## Finding the share of Te replaced by Se that gives AlAgSiTe4 (I-4) the Debye temperature I want

Which share of Te replaced by Se brings the Debye temperature of AlAgSiTe4 (I-4) to 207.4 K, within 2.0 K, can be answered with PBEsol calculations in the unnamed plane-wave code, and that is what was done here. The choice is restricted to 0, 25, 50, 75 and 100 %, since those are the only settings at which runs can be made.

Starting at 75 %, the calculation yields 225.7 K. That is higher than wanted. To find out in which direction to move, a second run was done at 25 %, with the result 207.1 K. This is close enough to the target of 207.4 K, and the search ends after two runs. For exactly 207.4 K, the interpolation between runs points to roughly 25.8 %.